Which of these 12 crystals of space group R-3m has a maximum zone-centre phonon frequency without LO shift of 346.6 cm⁻¹, give or take 20.0 cm⁻¹? We go through them one by one, computing the maximum zone-centre phonon frequency without LO shift with PET-MAD-S 1.6 in UPET.

To guide the choice, this is the mean atomic mass of every candidate, already known:

```
candidate,mean atomic mass (u)
Sc2GeTe,73
Ga2GeTe4,103
ZnGeTe2,98
TaVSi2,72
Ge5SnN8,42
Bi4TeSe3,150
Zn6AsP3,56
Mo3N2,63
Al7Tl,49
La2PN,81
TaNb6N7,60
GaInSb2,107
```

Among earlier results for crystals of space group R-3m, those with a higher mean atomic mass mostly have a lower maximum zone-centre phonon frequency without LO shift, so that is what guides the choice here.

The first calculation is for Bi4TeSe3, and the result is 133.2 cm⁻¹.

The value is too low. The next choice is therefore GaInSb2, which has a lower mean atomic mass of 107 u, and its result is 117.1 cm⁻¹.

Contrary to the rule of thumb, GaInSb2 ends up further from the target. Clearly more than the mean atomic mass matters, but the search continues. Since that is too low, TaVSi2, with a lower mean atomic mass of 72 u, is next. Result: 399.5 cm⁻¹.

Following a straight line through the last two results lands at a mean atomic mass near 79 u. La2PN, at 81 u, is the nearest remaining match, and it gives 347.1 cm⁻¹.

This is the one we wanted, and the search ends after four runs.